## Searching sheets that contain iodine for a wanted electron affinity

Task: among 15 sheets that contain iodine, find one with an electron affinity of 3.616 eV, within 0.050 eV. Each candidate is calculated separately with PBEsol in GPAW. For each candidate, the band gap was obtained in earlier calculations. The values are collected here.

| candidate | band gap (eV) |
|---|---|
| SbAsI6 | 2.056 |
| BiSbI2Br4 | 2.417 |
| Na2ReIBr5 | 0.995 |
| ZrHfP2ICl | 1.065 |
| NbSeSI2 | 1.346 |
| Na2ReI6 | 0.868 |
| ZrIN | 0.655 |
| MgCdICl3 | 3.248 |
| Bi2PICl2 | 1.200 |
| CdGeI4 | 1.950 |
| Na2ReI3Br3 | 0.905 |
| CrI3 | 1.280 |
| BiI3 | 2.560 |
| CuTe2I | 0.957 |
| Na2ReI4Br2 | 0.868 |

Earlier results for sheets that contain iodine show that those with a larger band gap mostly have a smaller electron affinity, and this guides the choice.

We start with Na2ReI3Br3. Its electron affinity comes out as 5.134 eV. The result is too high, so the search moves to a larger band gap. For BiI3, with 2.560 eV, the value is 3.925 eV. From a linear estimate based on the last two results, the target lies near a band gap of 2.983 eV. We take MgCdICl3 (3.248 eV) and get 3.587 eV. That is within the tolerance, so this crystal is the answer, found after three runs.